We want the volume per atom of ZnTe (zinc blende) to come to 29.493 Å³, give or take 0.100 Å³, and we look for the pressure that does this. Each run is a PBE calculation in VASP 6.6.1. Only 0, 1, 2 and 4 GPa can be chosen as settings for a run.

Our first calculation is at 1 GPa. It gives 28.873 Å³.

The value so far is too low. Since pressure lowers the volume per atom, the next run uses 0 GPa, which gives 29.510 Å³. Since this lies within the tolerance, we stop here.